# Finding the strain along [001] under uniaxial stress that gives Fe2Ni3PdPt2 (Pmm2) a chosen volume per atom

At which strain along [001] under uniaxial stress does the volume per atom of Fe2Ni3PdPt2 (Pmm2) come to 12.674 Å³, within 0.020 Å³? This is answered with PET-OMat-S in UPET 0.3.1. Values can be obtained at -4.5, -3, -1.5 and 0 %, but not in between.

The first setting is 0 %. It gives 12.997 Å³. So far the value is too high. It is known that stretching a crystal usually gives it more volume. The search therefore moves to -1.5 %, which gives 12.927 Å³. The target is not yet reached, though the step went the right way. The next run at -3 % gives 12.678 Å³. This meets the target of 12.674 Å³ within the tolerance. The search is complete.